## Searching over thickness of a hydrogen-capped film with (110) faces for a target ionisation energy in SiGe (zinc blende)

I looked for the thickness of a hydrogen-capped film with (110) faces at which SiGe (zinc blende) has an ionisation energy of 4.609 eV, allowing 0.020 eV either way, and used PBE in CP2K for every run. Runs can be done at 5.9, 9.9, 13.9 and 17.8 Å and at no other setting.

I started at 17.8 Å, which gave 4.509 eV.

The first run, made at the limit of the available settings, produced a value that was too low. All remaining candidates therefore lay on one side of it, and of these I took 13.9 Å, which gave 4.539 eV.

That moved toward the target without reaching it. I continued to 5.9 Å and got 4.813 eV.

Since the target falls between the runs at 5.9 Å and 13.9 Å, I chose 9.9 Å, between the two. It gave 4.607 eV.

Since this lies within the tolerance, no further runs were needed. The search took four runs in total.

The table below lists every run described above, in the order in which I made them.

| thickness (Å) | ionisation energy (eV) |
|---|---|
| 17.8 | 4.509 |
| 13.9 | 4.539 |
| 5.9 | 4.813 |
| 9.9 | 4.607 |